Calculations with PBEsol, performed in GPAW, are used to determine the strain along [001] under uniaxial stress at which NaTlSb2Se4 (C2/m) attains a volume per atom of 26.492 Å³, to within 0.010 Å³. The set of settings at which calculations were possible is limited to -1, 0, +1 and +2 %.

At 0 %, the initial run yields 26.417 Å³. The value obtained so far is too low. Since stretching a crystal usually gives it more volume, the next run uses +1 %, which gives 26.499 Å³. The target is thus reached within the tolerance, and the search ends here.